The question addressed is which of 10 crystals that contain silicon has a longitudinal speed of sound of 5.91 km/s, within 0.20 km/s. The longitudinal speed of sound is calculated one candidate at a time with GFN1-xTB in tblite 0.8.0.

Earlier calculations provide the mean nearest-neighbour distance of every candidate, as shown below.

```
candidate,structure,mean nearest-neighbour distance (Å)
Si5PbN8,Pm,1.781
SiGe8Sn,Cm,2.490
Si4GeSn,P3m1,2.445
Si5Sn3,Pmm2,2.478
Si4SnC5,P3m1,1.934
HfSi4GeN8,P1,1.775
Si6Ge5Sn,Cm,2.442
SiC,P-6m2,1.799
Si3Ge4Sn,P-43m,2.481
Si3GeC4,P-43m,1.946
```

In choosing candidates, use is made of earlier results for crystals that contain silicon, in which a lower longitudinal speed of sound was mostly found where the mean nearest-neighbour distance was larger.

A first calculation was made for Si3GeC4, giving 9.97 km/s. Since the result was too high, SiGe8Sn was chosen next for its larger mean nearest-neighbour distance of 2.490 Å. A value of 4.82 km/s was obtained. From a straight line through the last two points, the target is expected at a mean nearest-neighbour distance of about 2.375 Å. The run was made for Si6Ge5Sn, whose mean nearest-neighbour distance of 2.442 Å is closest, giving 5.67 km/s. At this stage the search is considered complete, with no crystal found. The results so far, read together with the search rule, point to a mean nearest-neighbour distance between 1.946 Å and 2.442 Å. No untried candidate is located in that range. Of all the results, the one for Si6Ge5Sn came closest, at 5.67 km/s. The total effort amounted to three runs.